### Finding the strain along [111] under uniaxial stress that gives BaTiO3 (cubic perovskite) a desired volume per atom

The question addressed here is at which strain along [111] under uniaxial stress the volume per atom of BaTiO3 (cubic perovskite) reaches 12.728 Å³, within 0.010 Å³, and it is answered by rigid-ion Morse calculations in LAMMPS 22 Jul 2025. Calculations are available only at -3.6, -2.4, -1.2 and 0 %, so the answer can be given only in terms of these settings.

The first run, at 0 %, gives 12.825 Å³. It is established that stretching a crystal usually gives it more volume. As the value found up to this point is too high, the search continued at -1.2 %, where the calculation gave 12.729 Å³. With this value inside the tolerance, the search is complete, having taken two runs in total.